Which of the crystals that contain nitrogen has the wanted band gap

There are 14 crystals that contain nitrogen to choose from, and the goal is a band gap of 1.75 eV within 0.09 eV. Candidates are calculated in turn with PW91 in GPAW 26.7.0. All geometries come from an earlier relaxation with LDA.

The table below gives the known mean atomic mass of each candidate.

\begin{tabular}{lrr}
\hline
candidate & structure & mean atomic mass (u) \\
\hline
AlGaIn4P3N3 & P3m1 & 57.58 \\
ScAlN2 & R-3m & 24.99 \\
InAlN2 & P3m1 & 42.45 \\
SiPb2N4 & Pm & 71.22 \\
Zr2SiN4 & Pm & 38.08 \\
GaB2PN2 & P3m1 & 25.06 \\
AlGa4InN6 & Cm & 42.06 \\
GaInAsN & R3m & 68.37 \\
AlGaAs4P3N3 & P3m1 & 44.28 \\
YSc3In2N6 & C2/m & 44.79 \\
AlGa2N3 & P6\_3mc & 34.74 \\
Hf2SiN4 & Pm & 63.01 \\
GaInAsN & P3m1 & 68.37 \\
AlGaSb4P3N3 & P3m1 & 59.89 \\
\hline
\end{tabular}

In earlier results for crystals that contain nitrogen, the mean atomic mass and the band gap mostly move in opposite directions. A higher mean atomic mass therefore points to a smaller band gap, and that guides the choice. I started with InAlN2 and got a band gap of 1.07 eV. The last result lies below the target. Going to a lower mean atomic mass, the choice is AlGa2N3 with 34.74 u, giving 2.83 eV. A straight line through the last two results puts the target at a mean atomic mass of about 39.47 u. Of the remaining candidates, Zr2SiN4 comes closest with 38.08 u, and it gives 1.93 eV. A linear estimate from the last two points places the target near a mean atomic mass of 38.75 u. The nearest candidate left is AlGa4InN6 (42.06 u), which gives 1.78 eV. The value is acceptably close to 1.75 eV, which makes this crystal the answer.